Finding a crystal with the wanted volume per atom among crystals of three elements

Using WC in SIESTA, we go through 11 crystals of three elements one at a time, looking for a volume per atom of 15.82 Å³ within 0.50 Å³. The table below gives the mean atomic mass of each candidate, which is known beforehand.

| candidate | structure | mean atomic mass (u) |
|---|---|---|
| AlFe2Co3 | P-3m1 | 53 |
| ZrHfO4 | P-4m2 | 56 |
| TaNb3P4 | C2 | 73 |
| NbMnSi | P-62m | 59 |
| AlGaNi2 | Heusler | 54 |
| NaZnH3 | cubic perovskite | 18 |
| AuPdSn2 | P-3m1 | 135 |
| YAuS2 | P3m1 | 87 |
| Ge3SnPb2 | I-4m2 | 125 |
| LaScO3 | P3m1 | 46 |
| VWO4 | Cmmm | 50 |

Earlier results for crystals of three elements show that those with a higher mean atomic mass mostly have a larger volume per atom. We use this to guide the choice.

First up is Ge3SnPb2, with a volume per atom of 31.27 Å³.

Since the result is above the target, we pick LaScO3, with a lower mean atomic mass of 46 u. Result: 13.60 Å³.

The last two results, joined by a straight line, suggest a mean atomic mass of about 56 u. Nearest among the rest is ZrHfO4 with 56 u, and it comes out at 11.02 Å³.

Contrary to the tendency, the result for ZrHfO4 moves away from the target. Other factors besides the mean atomic mass matter, and we go on. Since the result is below the target, we pick YAuS2, with a higher mean atomic mass of 87 u. Result: 23.57 Å³.

A linear estimate from the last two results points to a mean atomic mass of roughly 68 u. The closest remaining candidate is TaNb3P4, at 73 u, which gives 15.66 Å³.

That matches 15.82 Å³ within the tolerance, so this crystal is our answer.